Selection of crystals of space group Pm by formation energy

Which of 8 crystals of space group Pm has a formation energy of −0.3410 eV/atom, within 0.0200 eV/atom? The formation energy is calculated for one candidate at a time with PBE+D3(BJ) in GPAW 26.7.0.

Each candidate's mean atomic mass, known in advance, is given below.

| candidate | mean atomic mass (u) |
|---|---|
| Bi3SbTe5Se | 146.6 |
| HfTiBrN2Cl | 61.6 |
| WMo3Te2SeS5 | 80.5 |
| ScBi2SbTe4Se2 | 125.3 |
| NbSnSeS3 | 64.5 |
| W2Mo2Te3Se4S | 107.5 |
| Nb2Pt2Se7S | 96.7 |
| ZrSn3Se5S3 | 78.2 |

The choice is guided by earlier results for crystals of space group Pm, in which the formation energy is mostly higher where the mean atomic mass is higher.

1. Nb2Pt2Se7S is taken first and gives −0.5513 eV/atom.
2. To raise the result, W2Mo2Te3Se4S, with a higher mean atomic mass of 107.5 u, is calculated next: −0.4883 eV/atom.
3. The last two results, joined by a straight line, point to a mean atomic mass near 132.8 u. Among those left, ScBi2SbTe4Se2 at 125.3 u is closest, and it gives −0.4834 eV/atom.
4. Since the value is too low, Bi3SbTe5Se follows, with its higher mean atomic mass of 146.6 u. The result is −0.2111 eV/atom.

The results so far and the search rule place the sought crystal at a mean atomic mass between 125.3 u and 146.6 u, but none of the remaining candidates falls in this range. The closest result, −0.2111 eV/atom, was obtained for Bi3SbTe5Se.